Picking a crystal from crystals that contain tantalum by its transverse speed of sound

Which of 15 crystals that contain tantalum had a transverse speed of sound of 3.47 km/s, within 0.08 km/s? To find out, we calculated the transverse speed of sound of one candidate at a time, using SevenNet-0 in SevenNet. Before starting, we collected the known mean atomic mass of each candidate in a table.

| candidate | mean atomic mass (u) |
|---|---|
| YTaSiGeO8 (I-4m2) | 41.55 |
| Ta4S5O5 (P-1) | 68.86 |
| TaNbAl2O8 (Immm) | 37.98 |
| TaAlRu2 (P4/mmm) | 102.52 |
| BaTaSbO6 (P312) | 59.56 |
| TaNbC (P3m1) | 95.29 |
| TaW2MoC4 (Pmm2) | 86.58 |
| TaWMoP3 (P3m1) | 92.28 |
| TaMnMoP3 (R3) | 70.79 |
| TiTaMo2 (Imm2) | 105.18 |
| Ta3Mo2 (R-3m) | 146.95 |
| TiTa7 (P2/m) | 164.31 |
| LuTaO4 (Cmmm) | 69.99 |
| TaV2MoO8 (Cmmm) | 42.23 |
| TaNbN2 (P-62m) | 75.47 |

We used a trend seen in earlier results for crystals that contain tantalum: those with a higher mean atomic mass mostly had a lower transverse speed of sound. This guided which candidate we picked. The first candidate was TaAlRu2, and its transverse speed of sound came out as 2.23 km/s. This was too low, so next we chose a crystal with a lower mean atomic mass: TaV2MoO8, whose mean atomic mass is 42.23 u. It gave 2.89 km/s. We were below the target. Following the rule of thumb, we tried TaNbAl2O8, whose mean atomic mass of 37.98 u is lower. The result was 4.17 km/s. The last value was too high, so we looked for a higher mean atomic mass. With 41.55 u, YTaSiGeO8 fit, and it gave 3.42 km/s. That was close enough, and we had found the crystal we were after.